The task is to pick from 14 crystals of four elements the one whose mean nearest-neighbour distance comes within 0.03 Å of 2.32 Å. Calculations with PBEsol in VASP are run for one candidate at a time. For each candidate we already know the mean atomic mass, as shown in the following table.

| candidate | mean atomic mass (u) |
|---|---|
| TaNb2Cr3C6 (P-6) | 49.57 |
| Ba2VMoO6 (P4/mmm) | 51.75 |
| WMo2Si5Ge (Cm) | 65.42 |
| BaCaSnO4 (Cmc2_1) | 51.44 |
| NaLaMoO5 (P4/nmm) | 42.23 |
| Si2SnPbC2 (P3m1) | 67.68 |
| TaSiSnC (Pmm2) | 84.94 |
| LaAgSO (P3m1) | 73.71 |
| Ca3FeCu2O6 (P4/mmm) | 33.26 |
| Al2B2AsN3 (Cm) | 24.07 |
| Ge5Te2Se2S (Cm) | 80.84 |
| NaLiCr2F8 (Immm) | 23.83 |
| KLaHf2O6 (I-42m) | 63.10 |
| HfFeNiSi2 (Cccm) | 69.84 |

To guide the choice, we use what earlier results for crystals of four elements show, namely that a higher mean atomic mass usually comes with a larger mean nearest-neighbour distance.

First we calculate TaNb2Cr3C6 and obtain a mean nearest-neighbour distance of 1.97 Å. We are below the target and therefore move to a higher mean atomic mass. For LaAgSO, at 73.71 u, we find 2.39 Å. A straight line through the last two results puts the target at a mean atomic mass of about 69.69 u. Of the candidates left, HfFeNiSi2 comes nearest with 69.84 u, and it gives 2.34 Å. With this result the search ends, since the crystal matches the target of 2.32 Å.